**Crystals of three elements selected by density**

Which of 11 crystals of three elements has a density of 4.994 g/cm³, to within 0.200 g/cm³? The density is obtained candidate by candidate from PBEsol calculations in Quantum ESPRESSO 7.5. The mean atomic mass of each candidate is already known and is listed below.

```
candidate              mean atomic mass (u)
HfTiO4 (Pmn2_1)                        48.4
Ta4Cr2N3 (C2/m)                        96.6
TiSi5N8 (I-4)                          21.5
HfAgSn (half-Heusler)                 135.0
In6AsP5 (Cm)                           76.6
LiGaO2 (Pna2_1)                        27.2
Sr2ZnN2 (I4/mmm)                       53.7
WSO (Cmmm)                             77.3
YSc5N6 (P-3m1)                         33.1
NaScF4 (R-3m)                          24.0
NbAlN2 (P-6)                           37.0
```

For crystals of three elements, previous results show a higher density in most cases where the mean atomic mass is higher. This relation directs the search.

For the first candidate, NaScF4, the calculation gives 3.281 g/cm³. As the result falls short of the target, the next candidate has a higher mean atomic mass. This is HfTiO4, at 48.4 u, which gives 4.314 g/cm³. A linear estimate from the last two results puts the target near a mean atomic mass of 64.5 u. The nearest remaining candidate is Sr2ZnN2, at 53.7 u, which yields 4.827 g/cm³. With its result inside the tolerance, this crystal is the one sought, and no further candidates are examined.